The task: among 11 single layers, find a crystal with an ionisation energy of 8.29 eV, within 0.10 eV. GPAW 26.7.0 with r2SCAN calculates one candidate after another. We use crystal structures that PBEsol relaxed beforehand.

We know the band gap of each candidate from earlier calculations, and the table shows these values.

| candidate | band gap (eV) |
|---|---|
| Sc2Se3 | 1.699 |
| Ti2SeS3 | 0.658 |
| ZnSnCl6 | 3.635 |
| ZrHfP2I2 | 1.420 |
| PbTe | 1.432 |
| Pb2TeSe | 1.130 |
| MgCdCl4 | 5.011 |
| PtTe2 | 0.882 |
| CaI2 | 4.324 |
| HfMoS4 | 0.000 |
| GaSe | 2.698 |

Earlier results for single layers guide the search. In these crystals, the ionisation energy is mostly higher when the band gap is larger.

1. For CaI2, the first candidate, the calculated ionisation energy is 7.00 eV.
2. The value falls short, so the search moves to a larger band gap. MgCdCl4, at 5.011 eV, returns 8.27 eV.

That matches the target of 8.29 eV, and the search stops after two runs.